## Picking one of the crystals of two elements by its minimum direct gap

The search runs over 13 crystals of two elements. The target minimum direct gap is 3.3 eV, within 0.2 eV. One candidate at a time gets a PBE calculation in the unnamed plane-wave code.

The table below lists the formation energy for each candidate. These values come from earlier calculations.

```
candidate          formation energy (eV/atom)
Si7Sn (P-43m)                           0.080
Sc2O3 (R-3c)                           -3.506
SnSe2 (I-42d)                          -0.311
Sc2O3 (Ia-3)                           -3.546
ZnS (wurtzite)                         -0.819
ZnO (zinc blende)                      -1.413
TiO2 (P3_221)                          -3.017
Si2Ge (I-4m2)                           0.023
ZnSe (wurtzite)                        -0.705
Si7Ge5 (P3m1)                           0.037
WO3 (P-42_1m)                          -2.170
Ga2Te5 (I4/m)                          -0.240
LaF3 (Fm-3m)                           -3.959
```

For crystals of two elements, a higher formation energy mostly goes with a smaller minimum direct gap. That is what earlier results show. So it guides which candidate we pick.

The first candidate is Si2Ge. Its minimum direct gap comes out at 0.6 eV. The result is too low, so the next formation energy should be lower. TiO2 has -3.017 eV/atom. It gives 3.4 eV. That result falls inside the tolerance. The search ends here with this crystal, after two runs.